Calculations with r2SCAN in VASP 6.6.1 are used to find a suitable biaxial strain in the (100) plane for Cd4Te3Se (Cm). The target is an in-plane stress of −1.9 GPa. The tolerance is 0.2 GPa. The available settings are limited to -2.4, -1.2, +1.2 and +2.4 %.

A first calculation is made at +2.4 %. It returns 1.7 GPa. The value so far is too high. Since more stretching needs more tensile stress, the next setting is taken from the side this points to. That setting is −1.2 %. It gives −0.9 GPa. A straight line through the last two runs reaches the target at about −2.6 %. The nearest available setting is −2.4 %. The run at −2.4 % gives −1.9 GPa. This value lies within the tolerance. The search is complete after three runs.